Out of 9 crystals of space group P4/mmm, we look for a crystal whose maximum zone-centre phonon frequency without LO shift comes to 611.7 cm⁻¹, allowing 20.0 cm⁻¹. Its maximum zone-centre phonon frequency without LO shift is computed candidate by candidate with rVV10 in VASP 6.6.1. Each candidate's mean nearest-neighbour distance is available from earlier calculations, and the table that follows sets these values side by side.

```json
[
  {"candidate": "CdGeSe2", "mean nearest-neighbour distance (Å)": 2.881},
  {"candidate": "Mg3BN3", "mean nearest-neighbour distance (Å)": 1.764},
  {"candidate": "CdPbSe2", "mean nearest-neighbour distance (Å)": 3.018},
  {"candidate": "Al4Ni3Ru", "mean nearest-neighbour distance (Å)": 2.530},
  {"candidate": "Al4Ni3Rh", "mean nearest-neighbour distance (Å)": 2.521},
  {"candidate": "ScAlN2", "mean nearest-neighbour distance (Å)": 2.175},
  {"candidate": "FeSi2", "mean nearest-neighbour distance (Å)": 2.356},
  {"candidate": "AlGa", "mean nearest-neighbour distance (Å)": 2.897},
  {"candidate": "CdSnSe2", "mean nearest-neighbour distance (Å)": 2.974}
]
```

Since earlier results for crystals of space group P4/mmm show that a larger mean nearest-neighbour distance mostly goes with a lower maximum zone-centre phonon frequency without LO shift, the mean nearest-neighbour distance of each candidate serves as a guide in choosing which one to try. Our first calculation is for CdSnSe2, and it returns a maximum zone-centre phonon frequency without LO shift of 117.0 cm⁻¹. That result is too low, so a crystal with a smaller mean nearest-neighbour distance comes next: Al4Ni3Ru, whose mean nearest-neighbour distance is 2.530 Å. It gives 404.7 cm⁻¹. From the last two points, a straight line reaches the target at a mean nearest-neighbour distance of about 2.211 Å. We therefore calculate ScAlN2, whose mean nearest-neighbour distance of 2.175 Å is closest, and obtain 617.1 cm⁻¹. Because this result meets the target of 611.7 cm⁻¹ within the tolerance, this crystal is the one the search was after.